Calculations with PBE in the unnamed plane-wave code are used to identify the pressure that brings the mean nearest-neighbour distance of FeReAs (P-62m) to 2.318 Å, within 0.001 Å. For this purpose, computations are limited to the values 0, 2.5, 5, 7.5 and 10 GPa.

At 0 GPa, the first run produces a value of 2.335 Å. It is known that pressure usually brings the atoms closer together. As the value at this stage is too high, the search proceeds to 5 GPa, which gives 2.324 Å. A straight line through the last two runs reaches the target at about 7.7 GPa. The nearest available setting is 7.5 GPa, which gives 2.319 Å. The result is therefore close enough to the target of 2.318 Å, and the search ends after three runs.